Among 11 crystals of space group P2_1/c, we seek a crystal whose minimum direct gap equals 5.16 eV to within 0.20 eV. Candidates are calculated one after the other with PBE+D3(BJ), using VASP.

From earlier calculations, the volume per atom of the candidates is as follows.

| candidate | volume per atom (Å³) |
|---|---|
| CuTe2Br | 27.55 |
| AuTeI | 31.67 |
| AgSb2 | 28.90 |
| NaBH4O4 | 8.56 |
| AgP2 | 18.22 |
| Te3Cl2 | 29.99 |
| Se3Cl2 | 25.81 |
| LiAuI4 | 31.93 |
| ScH3O3 | 9.01 |
| InH3O3 | 9.56 |
| K2GeBr6 | 30.50 |

Earlier results for crystals of space group P2_1/c show that those with a larger volume per atom mostly have a smaller minimum direct gap. This guides the choice of the next candidate. The search begins with K2GeBr6. Its minimum direct gap is 0.91 eV. The value lies below the target. Choosing a smaller volume per atom, the next candidate is NaBH4O4 at 8.56 Å³, giving 5.14 eV. The crystal thus meets the target of 5.16 eV, and no further candidate is examined.